Using PBEsol in VASP, runs at several settings of the biaxial strain in the (001) plane are made until the density of Cs2AuF4 (I4/mmm) lies within 0.010 g/cm³ of 5.995 g/cm³. The available settings are limited to -1.2, 0, +1.2 and +2.4 %.

At 0 %, the first run yields 5.911 g/cm³. It is known that stretching a crystal usually lowers its density. With the value so far too low, the search moves to -1.2 %, which yields 5.997 g/cm³. This meets the target of 5.995 g/cm³ within the tolerance, and no further runs are needed.